Calculations with PBEsol in Quantum ESPRESSO are used to find, among 13 crystals that contain boron, one whose c-axis phonon-limited hole mobility at 300 K is 1237 cm²/(V s) within 50 cm²/(V s). Candidates are taken one at a time. The mobility also draws on other calculations: HSE06 bands from VASP, and GGA electron–phonon couplings from Quantum ESPRESSO. The table below gives the effective hole mass of each candidate, taken from earlier calculations.

| candidate | structure | hole mass (mₑ) |
|---|---|---|
| Al2GaBN4 | I-42m | 0.60 |
| GaB2PN2 | I-4m2 | 0.33 |
| AlBP2 | R3m | 0.34 |
| AlBN2 | R3m | 0.85 |
| AlBPN | P3m1 | 0.39 |
| B2SbAs | R3m | 0.22 |
| AlGa2BN4 | P-42m | 0.61 |
| AlBAs2 | R3m | 0.22 |
| B2PN | P-4m2 | 0.30 |
| InBN2 | P-4m2 | 0.30 |
| GaBSbP | P3m1 | 0.24 |
| BP | wurtzite | 0.36 |
| AlB2PN2 | P3m1 | 0.37 |

In earlier results for crystals that contain boron, a lower c-axis phonon-limited hole mobility at 300 K was mostly found where the effective hole mass was larger. This relation, limited to crystals that contain boron, is used to select candidates.

First, AlBN2 is calculated, giving a c-axis phonon-limited hole mobility at 300 K of 11 cm²/(V s). The value is too low. A crystal with a smaller effective hole mass is taken next, AlBPN (0.39 mₑ), and gives 47 cm²/(V s). Too low, so the search moves to a smaller effective hole mass. B2SbAs, at 0.22 mₑ, yields 1229 cm²/(V s). The crystal sought has therefore been found, after three runs.